At which strain along [11-20] under uniaxial stress does GaAs (wurtzite) have a density of 5.255 g/cm³, within 0.004 g/cm³? We answer this question with PET-OMAD-S calculations in UPET 0.3.1. The calculations are possible at 0, +1.2, +2.4 and +3.6 % and at no other setting.

At +2.4 %, our first run yields 5.229 g/cm³. So far the result is too low. We know that stretching a crystal usually lowers its density. This points to +1.2 %, which yields 5.258 g/cm³. This meets the target of 5.255 g/cm³ within the tolerance, and the search finishes after two runs.